Searching among crystals of space group P3_121 for a wanted band gap

Which of 15 crystals of space group P3_121 has a band gap of 3.356 eV, within 0.300 eV? We calculate the band gap with PBE in GPAW, one candidate at a time. The structures used here were relaxed beforehand with PBEsol, another method.

The table below gives the mean atomic mass of each candidate, which we know beforehand.

| candidate | mean atomic mass (u) |
|---|---|
| AlAsO4 | 27.65 |
| HgSe | 139.78 |
| GeO2 | 34.88 |
| AlPO4 | 20.33 |
| GaAsO4 | 34.77 |
| SnO2 | 50.24 |
| InAsO4 | 42.29 |
| Li2SiPbO4 | 39.15 |
| BeF2 | 15.67 |
| SrLi2SiO4 | 24.20 |
| Te | 127.60 |
| SiO2 | 20.03 |
| AlNO4 | 17.50 |
| HfO2 | 70.16 |
| CO2 | 14.67 |

Earlier results for crystals of space group P3_121 show that those with a higher mean atomic mass mostly have a smaller band gap. We can use this to guide our choice.

The first candidate is InAsO4, and its band gap comes out as 2.485 eV. The result is below the target. Following the rule of thumb, we move to a lower mean atomic mass and choose AlAsO4 (27.65 u), which gives 3.984 eV. From a linear estimate through the last two points, the target lay near a mean atomic mass of 33.78 u. The nearest candidate left was GaAsO4, with 34.77 u. Its result was 3.232 eV. This lies within the tolerance, so the search ends with this crystal.